A screen of films that contain gallium for a target ionisation energy

Among 15 films that contain gallium, one with an ionisation energy of 4.89 eV is sought. The tolerance is 0.07 eV. Calculations run one by one with VASP 6.6.1 and PBEsol. Before these calculations, all structures were relaxed with PBE. The following table shows the band gap for each candidate. The values come from earlier calculations.

| candidate | crystal structure | film | band gap (eV) |
|---|---|---|---|
| GaInTeSe(100) | C2 | 12.7 Å | 0.8 |
| GaInS3(010) | Cm | 5.7 Å | 1.3 |
| GaAs(110) | zinc blende | 22.4 Å | 0.5 |
| AgGaS2(110) | I-42d | 6.1 Å | 1.9 |
| GaInAs2(11-20) | R3m | 8.4 Å | 0.9 |
| Ga4TeSe5(010) | – | 12 Å, Te at the surface | 1.1 |
| Ga2SiTe(11-20) | P3m1 | 8.3 Å | 0.9 |
| Al2GaIn2P5(11-20) | R3m | 4.0 Å | 2.0 |
| AlGaInAs3(010) | Imm2 | 8.3 Å | 1.0 |
| Na2LiGaAs2(110) | Cmce | 13.9 Å | 0.7 |
| Ga3AlAs4(010) | Cm | 8.1 Å | 1.4 |
| GaIn2As2P(11-20) | P3m1 | 6.3 Å | 0.5 |
| Ga2BiSb(110) | I-42d | 8.9 Å | 0.3 |
| LiGaSe2(11-20) | – | 8 Å, Se at the surface | 1.3 |
| GaN(10-10) | wurtzite | 5.6 Å | 1.8 |

Among films that contain gallium, a larger band gap mostly goes with a higher ionisation energy. This rule comes from earlier results. It is used to pick the next candidate.

The search starts with AlGaInAs3(010). The result is 5.04 eV.

The value is too high. The search moves to a smaller band gap. For GaInAs2(11-20), with 0.9 eV, the result is 4.98 eV.

This is above the target. The next candidate should have a smaller band gap. The choice is GaInTeSe(100) (0.8 eV), which gives 5.12 eV.

The result for GaInTeSe(100) moved away from the target. This runs against the rule of thumb. So the band gap is not all that counts. The search goes on. As the last result was too high, the search moved to a smaller band gap and took GaAs(110) (0.5 eV), giving 4.90 eV.

The crystal matches the target within the tolerance. No further candidates are needed.